### Matching a target substitution energy within iron-doped crystals

The task is to find, among 8 iron-doped crystals, one with a substitution energy of 1.7 eV to within 0.1 eV. I run SevenNet-0+D3(BJ) in SevenNet for one candidate after another. From earlier calculations I already have the distance to the site's neighbours for every candidate:

```
candidate	crystal structure	defect	mean distance to neighbours (Å)
MoSe2	P6_3/mmc	Fe-doped, cell of 24 atoms	2.4462
Ga4Se3S	P3m1	Fe-doped, +2% biaxial strain in the (0001) plane, cell of 32 atoms	2.3308
Mo4Se3S5	P3m1	Fe-doped, cell of 36 atoms	2.3771
WMo3S8	Imm2	Fe-doped, cell of 24 atoms	2.3346
Ga3InSe4	P3m1	Fe-doped, cell of 32 atoms	2.3428
CuInS2	I-42d	Fe-doped, cell of 32 atoms	2.2651
WMoS4	P-6m2	Fe-doped, cell of 24 atoms	2.3324
GaInP2	Cm	Fe-doped, cell of 32 atoms	2.1644
```

The choice follows what earlier results show for iron-doped crystals, namely that the substitution energy tends to rise with the distance to the site's neighbours. My first run is for Fe-doped WMoS4, and the result is 2.5 eV. Too high, so I move to a smaller distance to the site's neighbours and pick Fe-doped CuInS2 (2.2651 Å). The result is 0.5 eV. A straight line through the last two results puts the target at a distance to the site's neighbours of about 2.3055 Å. Of the candidates left, Fe-doped Ga4Se3S comes nearest, with 2.3308 Å, and it gives 1.7 eV. With this crystal the search is complete after three runs.